r2SCAN+D3(BJ)-ATM calculations in the unnamed plane-wave code, done one candidate at a time, are used to find which of 17 crystals of two elements has a maximum zone-centre phonon frequency without LO shift within 30.0 cm⁻¹ of 1104.7 cm⁻¹. For each candidate, the mean nearest-neighbour distance is available from earlier calculations:

| candidate | structure | mean nearest-neighbour distance (Å) |
|---|---|---|
| CdCl2 | R-3m | 2.641 |
| WS2 | P6_3/mmc | 2.406 |
| InSe | R3m | 2.645 |
| NaH | rock salt | 2.376 |
| MgS | P6_3mc | 2.440 |
| SnO2 | P4_2/mnm | 2.054 |
| SnS2 | CdI2 type | 2.571 |
| GaP | wurtzite | 2.350 |
| AlP | wurtzite | 2.362 |
| MgSe | rock salt | 2.722 |
| SnO | P4/nmm | 2.218 |
| ZnSe | zinc blende | 2.443 |
| CO2 | I-42d | 1.390 |
| SiO2 | rutile | 1.758 |
| Rb2Se | antifluorite | 3.461 |
| K2S3 | Cmc2_1 | 2.510 |
| Al2Sn | antifluorite | 2.862 |

For crystals of two elements, earlier results suggest that the maximum zone-centre phonon frequency without LO shift is mostly lower where the mean nearest-neighbour distance is larger. We use this as a guide.

The search begins with SnO2, for which the maximum zone-centre phonon frequency without LO shift is 769.6 cm⁻¹. The value is too low. CO2, whose mean nearest-neighbour distance is smaller at 1.390 Å, comes next and gives 1114.3 cm⁻¹. With this result inside the tolerance, the search stops here, after two runs.